## Finding a crystal with a given basal-plane phonon-limited resistivity at 300 K among crystals of two elements

Among 13 crystals of two elements, we look for a basal-plane phonon-limited resistivity at 300 K of 5.2 μΩ cm with a tolerance of 0.3 μΩ cm. The basal-plane phonon-limited resistivity at 300 K of each candidate is calculated with r2SCAN in the unnamed plane-wave code, one at a time.

The following table gives the Fermi velocity of the candidates, taken from earlier calculations.

| candidate | structure | mean Fermi velocity (×10⁵ m/s) |
|---|---|---|
| MoC | WC type | 5.85 |
| AgAu3 | P-3m1 | 13.43 |
| IrW | P4/mmm | 8.43 |
| Al2Ru | P4/mmm | 8.71 |
| AuPt3 | I4/mmm | 3.23 |
| ZnPd | P4/mmm | 11.18 |
| Pt3Mo | I4/mmm | 4.54 |
| TiW2 | I4/mmm | 4.34 |
| LiAg | WC type | 10.56 |
| TiAl | P-3m1 | 3.98 |
| TiAl3 | I4/mmm | 4.97 |
| NiIr | R-3m | 4.01 |
| WMo3 | P4/mmm | 4.94 |

To decide which candidate to try, we use what is known about crystals of two elements. Earlier results show that those with a higher Fermi velocity mostly have a lower basal-plane phonon-limited resistivity at 300 K.

Candidate 1 is AgAu3, with a calculated basal-plane phonon-limited resistivity at 300 K of 2.8 μΩ cm. The value is short of the target, so a crystal with a lower Fermi velocity comes next. For ZnPd, with 11.18 ×10⁵ m/s, the result is 5.0 μΩ cm. The value is within the tolerance. This crystal is therefore the one sought, and the search ends after two runs.